Among 9 crystals that contain gallium, we looked for a shear modulus of 109.03 GPa, within 4.00 GPa. The shear modulus was computed with PET-MAD-S 1.6 in UPET for one candidate at a time.

The table below lists the formation energy of each candidate from earlier calculations.

| candidate | structure | formation energy (eV/atom) |
|---|---|---|
| Ga3InSb2P2 | R3m | −0.2857 |
| AlGaAg2Te4 | P3m1 | −0.2879 |
| Sc3GaIn2N6 | P2/m | −1.0802 |
| Ga2InSb3As2P4 | P1 | −0.0007 |
| GaIn3Sb2As2 | P3m1 | −0.2843 |
| Ga5GePb2 | P3m1 | 0.1001 |
| AlGa5As3N3 | Pm | −0.2991 |
| Al5GaN6 | Amm2 | −1.3485 |
| Al2Ga4In2As5N3 | Pm | −0.3088 |

We guided the choice by a trend seen in earlier results for crystals that contain gallium. Those with a higher formation energy mostly show a lower shear modulus.

The first candidate is Ga3InSb2P2. Its shear modulus is 32.91 GPa. The result falls short of the target. Sc3GaIn2N6, with its lower formation energy of −1.0802 eV/atom, gives 110.90 GPa. The result is within the tolerance, so the search ends with this crystal after two runs.